Biaxial strain in the (0001) plane as a control on the density of HfMoN2 (P-6m2)

For HfMoN2 (P-6m2), the question is which biaxial strain in the (0001) plane yields a density of 11.821 g/cm³ within 0.030 g/cm³. Calculations with PBE, carried out in VASP 6.6.1, provide the answer. Calculations are available only at the following settings: -2, -1, 0, +1 and +2 %.

A first calculation at 0 % gives a value of 11.551 g/cm³. The current value is too low, and the physics offers a clear guide here: stretching a crystal usually lowers its density. Following this, the search turns to −1 %, where the value is 11.680 g/cm³.

The last two runs, joined by a straight line, point to roughly −2.1 %. At −2 %, the closest setting available, the value is 11.801 g/cm³. This result, 11.801 g/cm³ at −2 %, is within the tolerance, so −2 % is the answer.